# Searching among films with (100) faces for a given band gap

We have 9 films with (100) faces and want one with a band gap of 4.2 eV, allowing 0.2 eV. Calculations with r2SCAN+D3(BJ)-ATM in the unnamed code are made for one candidate at a time.

For each candidate, the table lists the mean nearest-neighbour distance from earlier calculations.

```
candidate	crystal structure	film	mean nearest-neighbour distance (Å)
ThGaSi(100)	I-4m2	8.3 Å	2.6372
AlCu8(100)	I4/mmm	7.6 Å	2.4699
Sr3Ca3Ti6Se4O14(100)	–	8 Å, Se at the surface	2.0863
Al2GaInN4(100)	I-4	6.8 Å	1.8578
BaZrO3(100)	I4/mcm	9.0 Å	2.1498
LaTiO3(100)	Pnma	11.2 Å	2.0459
AgSbS(100)	Pnma	18.5 Å	2.4549
CsCSN(100)	Pnma	12.3 Å	1.7857
SiGeO4(100)	Cmmm	6.1 Å	1.7341
```

Earlier results for films with (100) faces show that those with a larger mean nearest-neighbour distance mostly have a smaller band gap. We use this to guide the choice.

The search opens with AgSbS(100). Its band gap is 0.4 eV.

Since we are below the target, we choose a crystal with a smaller mean nearest-neighbour distance. Al2GaInN4(100), at 1.8578 Å, gives 0.4 eV.

We fall short of the target, so the next candidate is SiGeO4(100), with a smaller mean nearest-neighbour distance of 1.7341 Å. Its result is 4.2 eV.

This value is within the tolerance, so this crystal is the one we wanted.